This search covers 16 crystals with the rock-salt structure. The target is an elastic constant C11 of 210 GPa, with a tolerance of 10 GPa, and I calculate the candidates singly with LDA in CP2K.

Here are the known values of the volume per atom for the candidates, taken from earlier calculations.

```
candidate  volume per atom (Å³)
SnSb                     27.564
LaP                      26.364
PbSe                     27.054
SnTe                     30.532
CaTe                     30.222
GeTe                     25.537
InSe                     23.922
YP                       21.365
LaSe                     26.921
InP                      20.009
ZrC                      12.441
PbS                      24.476
CaSe                     24.609
GeS                      18.512
SiC                       7.985
SnSe                     25.524
```

Among crystals with the rock-salt structure, earlier results show that a larger volume per atom mostly goes with a lower elastic constant C11. I let this guide which candidate to try. First I calculated CaTe, and the elastic constant C11 is 104 GPa. Since the result is too low, I moved to CaSe, whose volume per atom is smaller at 24.609 Å³. The result is 131 GPa. A straight line through the last two results puts the target at a volume per atom of about 8.186 Å³. Of the remaining candidates, SiC comes nearest (7.985 Å³), and it gives 437 GPa. From a linear estimate over the last two runs, the volume per atom should be about 20.317 Å³. The closest remaining candidate is InP at 20.009 Å³, which gives 183 GPa. Drawing a straight line through the two latest results suggests a volume per atom of roughly 18.731 Å³. The closest remaining crystal is GeS, at 18.512 Å³, which yields 210 GPa. This is the crystal I was looking for, so the search ends after five runs.